**Band gap of HfSiO4 (I4_1/amd) as a function of biaxial strain in the (001) plane**

The aim is to find the biaxial strain in the (001) plane at which the band gap of HfSiO4 (I4_1/amd) reaches 6.28 eV, within 0.03 eV. This is determined with LAK calculations in VASP 6.6.1. The geometries were taken from earlier relaxations with r2SCAN. Runs are available at -3, -1.5, 0, +1.5 and +3 % and at no intermediate or further settings.

At -3 %, the first calculation gives 6.39 eV.

With the first run at the edge of the range giving too high a value, the search could only move in one direction. -1.5 % was therefore used next and gave 6.29 eV. Since this is close enough to 6.28 eV, the search is complete.